The mean nearest-neighbour distance of GeC (single layer) is to be brought to 1.96 Å, within 0.01 Å, by choosing the share of Ge replaced by Sn. Each run is a SevenNet-0 calculation in SevenNet 0.13.0. Calculations can only be run at the following settings: 0, 25, 50, 75 and 100 %.

The first run, at 0 %, gives 1.90 Å. Since the first run was already at an end of the range and came out too low, all remaining settings lie on one side. 50 % is next and gives 1.95 Å. The result agrees with the target of 1.96 Å within the tolerance, so no further runs are needed.